The target was a band gap of 2.61 eV, within 0.06 eV, among 8 crystals of space group Pm-3n. Each candidate was calculated separately with PBE in the unnamed code.

Values of the shortest interatomic distance, taken from earlier calculations, were available for all candidates and are listed below.

| candidate | shortest distance (Å) |
|---|---|
| Mo3Si | 2.45 |
| ZnO | 2.00 |
| AlN | 1.90 |
| Ge | 2.71 |
| InP | 2.59 |
| GaN | 1.97 |
| V3Si | 2.35 |
| GaAs | 2.51 |

In earlier results for crystals of space group Pm-3n, those with a larger shortest interatomic distance had mostly shown a smaller band gap. The candidates were selected on this basis. The search started with Ge, for which the result was 0.00 eV. The result fell short of the target, and AlN, whose shortest interatomic distance was 1.90 Å, was chosen for its smaller shortest interatomic distance. It gave 2.64 eV. This crystal was the one sought, and no further candidates were examined.